For OsO2 (rutile), the aim is to find the pressure at which the volume per atom comes to 10.464 Å³ within 0.010 Å³. Calculations with PBEsol, carried out in VASP 6.6.1, settle the matter. The search is confined to the settings 0, 2.5, 5 and 7.5 GPa, since these are the only ones at which a run can be made.

At 0 GPa, the starting point, the result is 10.638 Å³. It is known that pressure lowers the volume per atom. With the current value too high, this fixes the side on which the search must continue, and the run with 2.5 GPa returned 10.553 Å³. On a linear estimate based on the last two runs the target lies at roughly 5.1 GPa. Of the settings available, 5 GPa comes closest, and there the result is 10.471 Å³. The result falls within the tolerance of the target, and the search is complete after three runs.